Calculations at the PBEsol level in VASP were used to locate the biaxial strain in the (001) plane at which In2AsP (P-4m2) attains a density of 5.146 g/cm³, to within 0.010 g/cm³. Runs can be carried out only at -2.4, -1.2, 0, +1.2 and +2.4 %, with no intermediate settings.

The first run, at 0 %, gives 5.203 g/cm³.

It is known that stretching a crystal usually lowers its density. As the value reached so far is too high, the search moves to the side this points to, where +1.2 % gives 5.148 g/cm³. This value is within the tolerance, so the search ends after two runs.